For HfWO5 (I4mm) we set out to find the pressure at which its minimum direct gap reaches 1.73 eV, within 0.01 eV, by calculation with PBE in Quantum ESPRESSO. Only the settings 0, 1.5, 3, 4.5 and 6 GPa were available for runs, and no values between them have been computed.

A first run at 0 GPa yielded 1.61 eV.
Since the first result was too low and had come from a setting at the edge of the range, every remaining candidate lay on a single side of it. The search moved to 3 GPa, and this run gave 1.67 eV.
Drawing a straight line through the two most recent results puts the target near 6.0 GPa. We therefore chose 6 GPa, which is as close as the settings allow, and found 1.73 eV.
The run at 6 GPa gave 1.73 eV, which satisfies the target of 1.73 eV. In total the search took three runs.